Looking among films with (001) faces for one with the wanted electron affinity

The question here is which of 13 films with (001) faces has an electron affinity of 4.29 eV, within 0.10 eV. The electron affinity is calculated with PBE in CP2K, one candidate at a time. The structures used here come from an earlier relaxation with PBEsol, not with the method used for these values. The table below lists the band gap for each candidate, taken from earlier calculations.

```
candidate       crystal structure                    film  band gap (eV)
PdPtSe4(001)               P2_1/c                  11.8 Å          0.169
HfTiO4(001)                  P2/c                   7.6 Å          2.347
GeO2(001)                    Pbcn                   9.6 Å          2.270
CaF2(001)                    Pnma                  10.4 Å          6.646
SnS2(001)                   Fd-3m                  10.4 Å          0.893
Ag2CO3(001)                P2_1/m                   9.8 Å          1.188
ScAlO3(001)                  Pnma                   9.8 Å          3.603
SrHfO3(001)                  Pnma                   8.6 Å          3.617
Na3PS4(001)                     –  14 Å, S at the surface          2.441
Ir2SbAsS2(001)               P2_1                  11.8 Å          0.421
ZnO(001)                rock salt                  12.8 Å          0.817
Ti2GeO6(001)                   C2                   5.9 Å          3.319
HfO2(001)                  rutile                   4.8 Å          2.678
```

Among films with (001) faces, a larger band gap has mostly gone with a smaller electron affinity in earlier results. That helped decide which candidate to try.

First came Ir2SbAsS2(001). Its electron affinity came out at 4.51 eV. Since the result is above the target, I moved to a larger band gap and took ZnO(001) (0.817 eV), which gave 4.29 eV. That matches the target of 4.29 eV within the tolerance, so this is the crystal I was looking for. It took two runs to find it.